## Screening crystals that contain silicon by their Young's modulus

This search asks which of 10 crystals that contain silicon reaches a Young's modulus of 20.8 GPa, within 5.0 GPa. We use MACE-MPA-0+D3(BJ) in MACE and calculate one candidate at a time. For each candidate, the volume per atom is known from previous calculations. These values are collected here.

| candidate | structure | volume per atom (Å³) |
|---|---|---|
| SiGe2PbN4O2 | P1 | 14.5 |
| MgZnSiGeO6 | Cc | 11.2 |
| LaNbSi2O8 | I-4m2 | 12.0 |
| NbAlSi2O8 | I-4m2 | 9.9 |
| CuSiBiS | R3m | 22.5 |
| SiS2 | P4_2/nmc | 20.4 |
| Sr3Si6N2O12 | P-3 | 12.9 |
| In2SiGeO7 | Cm | 12.7 |
| ScNbSiGeO8 | I-4m2 | 11.1 |
| SiGeS4 | Pbcm | 24.6 |

Our choice was guided by earlier results for crystals that contain silicon, which show that those with a larger volume per atom mostly have a lower Young's modulus.

First we calculate SiGe2PbN4O2, which gives 90.1 GPa. We need to bring the value down, so the next crystal should have a larger volume per atom. We pick SiS2 (20.4 Å³) and get 46.5 GPa. From a linear estimate based on the last two results, a volume per atom of about 23.9 Å³ should reach the target. The best match left is SiGeS4, at 24.6 Å³, which gives 19.9 GPa. This is the crystal we were looking for, so the search ends here after three runs.